The task is to find the share of Sb replaced by As at which Al8In2Sb5P5 (Cm) has a lattice parameter a of 20.947 Å, to within 0.050 Å. I use PBE in VASP for the runs. The available settings are 0, 20, 60, 80 and 100 %. I cannot run the calculation at any other value.

The run at 0 % comes first and gives 21.892 Å. Because the first run, at the end of the range, gave a value that was too high, I could only move in one direction. I chose 60 % and obtained 21.365 Å. That moved toward the target without reaching it. I continue in the same direction to 100 % and get 20.976 Å. The search is complete after three runs, as the result falls within the tolerance.